Calculations with MEAM in LAMMPS are used to locate the pressure at which the lattice parameter c of AlN (wurtzite) equals 4.967 Å to within 0.003 Å. Runs are available only at 0, 2.5, 5 and 10 GPa.

The first run, at 0 GPa, gives 4.978 Å.

The last result is too high. Given that pressure usually shortens the lattice parameters, the search continues with 2.5 GPa. The result there is 4.961 Å. The available settings do not reach 4.967 Å within the tolerance. It lies between the results for 0 GPa and 2.5 GPa, which are neighbours. 2.5 GPa is nearest, with 4.961 Å. By linear interpolation, the target corresponds to about 1.6 GPa.